Search over share of Te replaced by Se for a wanted lattice parameter b of Cd5HgTe3S3 (Pm)

The question was at which share of Te replaced by Se the lattice parameter b of Cd5HgTe3S3 (Pm) reaches 4.4601 Å, within 0.0080 Å. It was answered by calculations with PBE in Quantum ESPRESSO 7.5. Calculations are restricted to the settings 0, 33.3, 66.7 and 100 %, and no others can be run.

A first run was made at 100 % and gave 4.3015 Å. Since the first run already used an extreme setting and its value came out too low, the search could only continue in one direction. The next run was made at 33.3 %, which gave 4.4046 Å. This moved toward the target but not far enough, and the next run was made further on, at 0 %. It gave 4.4576 Å. This agrees with the target of 4.4601 Å within the tolerance. In total, three runs were made.

For reference, the runs are collected in the table below, in order of execution.

\begin{tabular}{lr}
\hline
share replaced (\%) & b (Å) \\
\hline
100 & 4.3015 \\
33.3 & 4.4046 \\
0 & 4.4576 \\
\hline
\end{tabular}